At which biaxial strain in the (001) plane does the in-plane stress of AlB2N3 (I-4m2) reach -9.8 GPa, within 0.9 GPa? You answer this with revPBE calculations in VASP. For this task, you pick your runs from -1.6, -0.8, +0.8 and +1.6 % and from nothing else.

The search begins at +1.6 %, which gives 8.8 GPa. So far the result is too high. We know that more stretching needs more tensile stress. This tells us which side to search, and the next run uses -0.8 %, which gives -4.9 GPa. Drawing a straight line through the last two results puts the target near -1.66 %. The run at -1.6 %, the nearest setting, gives -10.0 GPa. This lies within the tolerance, so the search stops.